Mean nearest-neighbour distance screening of crystals of space group P6/mmm against a target value

This section searches 10 crystals of space group P6/mmm for one with a mean nearest-neighbour distance of 2.506 Å within 0.020 Å. Each candidate's mean nearest-neighbour distance is calculated in turn with SevenNet-0, using SevenNet 0.13.0.

The table below lists the known mean atomic mass of each candidate.

```
candidate  mean atomic mass (u)
RhPb                        155
Sn                          119
ScMn6Sn6                     84
DyGa2                       101
Zn2Bi                       113
Li3P                         13
CaZn5                        61
Zn4FeCu                      63
In2Bi                       146
CaPd5                        95
```

Among crystals of space group P6/mmm, a higher mean atomic mass has mostly gone with a larger mean nearest-neighbour distance in earlier results. This trend is used to choose which candidate to try.

The search starts with ScMn6Sn6, which gives 2.744 Å. Since the result is above the target, CaZn5 is chosen next for its lower mean atomic mass of 61 u. Its result is 2.721 Å. The result lies above the target. The next choice, Li3P, has a lower mean atomic mass of 13 u and gives 2.493 Å. This meets the target of 2.506 Å to within tolerance, and the search among the crystals ends.